The question is which of 12 crystals of space group Pm has a band gap of 0.502 eV, to within 0.040 eV. Candidates are calculated one after the other with PBE+D3 in GPAW 26.7.0. The atomic positions and cell shapes had been optimised with PBE in advance. The candidates and their known mean atomic masses are listed below.

```
candidate     mean atomic mass (u)
Ga3InAs4                     77.96
Zn4Te2SeS                    78.47
AlGa2InP4                    50.64
AlGaIn2As2P2                 67.27
Al3InAs4                     61.93
Al3BAs4                      48.93
AlGa2InAs2P2                 61.63
MgZn2CdO4                    41.43
SiGeSn2C2N8                  33.87
Ga3InSb2P2                   78.68
Al2GaBSb4                    77.69
AlInBiAs                    106.43
```

Earlier results for crystals of space group Pm show that the mean atomic mass and the band gap mostly move in opposite directions. This trend guides the choice of candidates.

The search starts with AlGa2InP4, which gives 1.107 eV.

Since the result is too high, a candidate with a higher mean atomic mass is chosen. Ga3InSb2P2 has a mean atomic mass of 78.68 u and gives 0.000 eV.

The last two results define a straight line that meets the target at a mean atomic mass near 65.96 u. The candidate AlGaIn2As2P2, with 67.27 u, comes closest. The calculation gives 0.473 eV.

It meets the target of 0.502 eV within the tolerance. The search ends after three runs.